The question here concerns MgO (wurtzite): what pressure brings its minimum direct gap to 5.84 eV, give or take 0.02 eV? Calculations with G0W0@PBE, carried out in ABINIT 10.8.3, provide the answer. Before these calculations, the crystal structures had been relaxed with a different method, namely PBEsol. In answering it, we can draw only on calculations at 0, 1.5, 3, 4.5 and 6 GPa, the settings at which runs are possible.

The first run, at 0 GPa, gives 5.66 eV.

An extreme setting was used for the first run, and the value it produced is too low. This leaves settings on one side only, and the natural next step is 1.5 GPa. That run gives 5.74 eV.

A straight line through the last two runs reaches the target at about 3.4 GPa. The nearest available setting is 3 GPa, and there the result is 5.81 eV.

Moving further in the same direction, to 4.5 GPa, follows from the last step having come up short. The result there is 5.89 eV.

In the end, no setting qualifies. The target of 5.84 eV falls between the results for the adjacent settings 3 GPa and 4.5 GPa, and both lie outside the tolerance. The closest result belongs to 3 GPa, namely 5.81 eV, and linear interpolation between the two indicates that the target would be met at about 3.6 GPa.